### Which of the crystals that contain platinum has the wanted bulk modulus

Question: which of 10 crystals that contain platinum has a bulk modulus of 136 GPa, within 5 GPa? Method: PET-MAD-S 1.6 in UPET, one candidate per run. Earlier calculations give the formation energy of each candidate. They are listed below.

<table>
<tr><th>candidate</th><th>structure</th><th>formation energy (eV/atom)</th></tr>
<tr><td>LiInPtSn</td><td>F-43m</td><td>-0.49</td></tr>
<tr><td>La3Pt3Sb4</td><td>I-43d</td><td>-1.23</td></tr>
<tr><td>Au3Pt</td><td>Cu3Au type</td><td>0.02</td></tr>
<tr><td>MgPt3N3F3</td><td>Pm</td><td>-0.56</td></tr>
<tr><td>Cs2PtCl6</td><td>Fm-3m</td><td>-1.54</td></tr>
<tr><td>Pt3Ru7</td><td>Amm2</td><td>0.04</td></tr>
<tr><td>Ti2PtIrSi4</td><td>Pm</td><td>-0.52</td></tr>
<tr><td>HfPtGe</td><td>half-Heusler</td><td>-1.06</td></tr>
<tr><td>AuPt</td><td>R-3m</td><td>0.03</td></tr>
<tr><td>Al2CuPt</td><td>P3m1</td><td>-0.28</td></tr>
</table>

For crystals that contain platinum, the formation energy and the bulk modulus mostly rise together. Earlier results show this. The choice of the next candidate follows it.

La3Pt3Sb4 is calculated first. It gives 69 GPa. This is too low. A crystal with a higher formation energy is next: MgPt3N3F3, with -0.56 eV/atom. It gives 100 GPa. The value falls short. Moving to a higher formation energy, the next candidate is LiInPtSn (-0.49 eV/atom). It gives 90 GPa. The run for LiInPtSn went the wrong way. The formation energy evidently does not settle the outcome by itself. To bring the value up, Al2CuPt is taken next, since its formation energy is higher (-0.28 eV/atom). The result is 124 GPa. Below the target. The search turns to Au3Pt, whose formation energy is 0.02 eV/atom, a higher value. Its result is 137 GPa. This crystal is the match. The search took five runs.